The target is a band gap of 2.97 eV, with a tolerance of 0.10 eV. There are 12 crystals that contain indium to choose from. Each band gap comes from a PBE0@PBE calculation in GPAW. Before these calculations, all structures had been relaxed with PBEsol.

The mean atomic masses of all candidates are known in advance. They are shown below.

| candidate | mean atomic mass (u) |
|---|---|
| MgIn2Se2S2 (C2) | 68 |
| Al2InN3 (P-3m1) | 35 |
| Al2GaInS6 (Pm) | 43 |
| Al2InAsP2 (P3m1) | 51 |
| AlGa2InAsP3 (Pm) | 56 |
| Al3Ga2InAs6 (Pm) | 65 |
| Al2InSb3 (P3m1) | 89 |
| Li2AlInS4 (I-4) | 35 |
| AlGaInSb3 (Cm) | 96 |
| Ga3InN4 (P3m1) | 48 |
| In2Ge2O7 (Fd-3m) | 44 |
| Al3GaIn2N6 (P1) | 39 |

The choice of candidate relies on earlier results for crystals that contain indium. In those results, the band gap is mostly smaller where the mean atomic mass is higher.

1. The search starts with Al2InN3. The result is 4.56 eV.
2. The last result is too high. A higher mean atomic mass should help, so MgIn2Se2S2 (68 u) is calculated. It gives 3.08 eV.
3. This is too high. So a crystal with a higher mean atomic mass is next: Al2InSb3, with 89 u. It gives 1.75 eV.

The search ends here without a match. Based on the results so far and the rule that guided the search, the wanted crystal should have a mean atomic mass between 68 u and 89 u. None of the untried candidates falls in that range. The closest result was that of MgIn2Se2S2, at 3.08 eV.